**Screening crystals of three elements by longitudinal speed of sound**

The target is a longitudinal speed of sound of 4.544 km/s, with a tolerance of 0.200 km/s. There are 10 crystals of three elements to choose from. Each longitudinal speed of sound comes from a PET-OMat-S calculation in UPET 0.3.1.

The mean atomic masses of all candidates are known in advance. They are shown below.

| candidate | structure | mean atomic mass (u) |
|---|---|---|
| Al2CoCu | I4/mmm | 44 |
| Ga2HgSe4 | I-4 | 94 |
| Cu2SnSb | P-6m2 | 92 |
| Nb4CrN5 | C2/m | 49 |
| Ti3CN2 | Immm | 31 |
| Co3IrSi4 | R3 | 60 |
| TiCrN2 | P4/mmm | 32 |
| Be4HgTe5 | I-4 | 87 |
| Ag12Sn3Sb | Fmm2 | 111 |
| In8Sb3As5 | Pmm2 | 104 |

For crystals of three elements, earlier data link mean atomic mass and longitudinal speed of sound in opposite directions. A higher mean atomic mass mostly comes with a lower longitudinal speed of sound. The search follows this link.

Candidate one is Ti3CN2. Its calculated longitudinal speed of sound is 9.750 km/s. The value is too high. The next crystal, In8Sb3As5, has a higher mean atomic mass of 104 u. The result is 3.656 km/s. The result is below the target. The next candidate should have a lower mean atomic mass. That is Cu2SnSb, at 92 u, which gives 3.724 km/s. The value is too low. The next crystal, Be4HgTe5, has a lower mean atomic mass of 87 u. The result is 3.958 km/s. The last result is too low. A lower mean atomic mass should help, so Co3IrSi4 (60 u) is calculated. It gives 6.358 km/s. The search ends here without a match. Based on the results so far and the rule that guided the search, the wanted crystal should have a mean atomic mass between 60 u and 87 u. None of the untried candidates falls in that range. The closest result was that of Be4HgTe5, at 3.958 km/s.